### Search among crystals of three elements for a crystal with the wanted minimum direct gap

Which of these 13 crystals of three elements comes to a minimum direct gap of 4.1 eV within 0.1 eV? Candidates are taken one at a time, with AM05 calculations in VASP 6.6.1. The geometries used here come from an earlier relaxation with r2SCAN.

For guidance, the known mean atomic mass of each candidate:

| candidate | structure | mean atomic mass (u) |
|---|---|---|
| AlInO3 | R-3c | 37.96 |
| LaTaO4 | P2_1/c | 63.98 |
| AlB2N3 | P3m1 | 15.10 |
| GaIn5P6 | P3m1 | 69.14 |
| Cd3Te2S | Cm | 104.08 |
| TeSeO6 | R-3 | 37.82 |
| Zn4Te3S | Cm | 84.55 |
| ZrIn2F6 | C2/m | 48.32 |
| La2TiO5 | Pnma | 50.71 |
| ZnMoO4 | I4_1/a | 37.55 |
| SrHfO3 | R-3 | 62.82 |
| CaMoO4 | I4_1/a | 33.34 |
| La3NbO7 | Cmcm | 56.51 |

Earlier results for crystals of three elements show that those with a higher mean atomic mass mostly have a smaller minimum direct gap, which guides the choice here.

The first candidate is ZnMoO4, and its minimum direct gap comes out as 1.9 eV. Since that is too low, AlB2N3 is run next for its lower mean atomic mass (15.10 u). It gives 4.1 eV. This crystal meets the target of 4.1 eV, so no further candidates need checking.